Which of 11 crystals of space group P3m1 that contain phosphorus has a minimum optical phonon frequency of 24.05 cm⁻¹, within 4.00 cm⁻¹? The minimum optical phonon frequency is calculated for one candidate at a time. The calculations use r2SCAN in the unnamed plane-wave code.

The table below shows the volume per atom for each candidate. These values come from earlier calculations.

| candidate | volume per atom (Å³) |
|---|---|
| Al4PN3 | 12.472 |
| AlGaIn4P6 | 23.922 |
| AlIn2SbP2 | 26.889 |
| Al2SbP | 24.722 |
| GaInSbP | 27.400 |
| In6Sb2AsP3 | 29.245 |
| Al2In4PN5 | 15.351 |
| Ga5InP6 | 21.134 |
| InBPN | 13.884 |
| AlGaInP3 | 22.123 |
| TaWMoP3 | 14.856 |

Earlier results cover crystals of space group P3m1 that contain phosphorus. In them, the minimum optical phonon frequency is mostly lower where the volume per atom is larger. This helps decide which candidate to try.

Start with TaWMoP3. The calculation gives 125.97 cm⁻¹. The value is too high. The next crystal, In6Sb2AsP3, has a larger volume per atom: 29.245 Å³. It gives 25.86 cm⁻¹. The value lies within the tolerance. The crystal we wanted has been found.